# Locating the biaxial strain in the (0001) plane at which Si3Ge2C (P3m1) reaches a target volume per atom

Using UPET with PET-OMat-S, we locate the biaxial strain in the (0001) plane at which Si3Ge2C (P3m1) reaches a volume per atom of 18.29 Å³ to within 0.04 Å³. The available settings are limited to 0, +0.75, +1.5 and +2.25 %.

A first run at 0 % gives a value of 17.73 Å³.
So far the result is too low. From physics, stretching a crystal usually gives it more volume. This points to +1.5 %, and the run gives 18.16 Å³.
From a straight line through the two most recent runs, the target lies at roughly +1.95 %. At +2.25 %, the closest available setting, we find 18.38 Å³.
Between +1.5 % and +2.25 %, two adjacent settings, the result passes the target of 18.29 Å³, but neither run lands within the tolerance. We report +2.25 % as the closest, with 18.38 Å³. Linear interpolation places the target at about +1.94 %.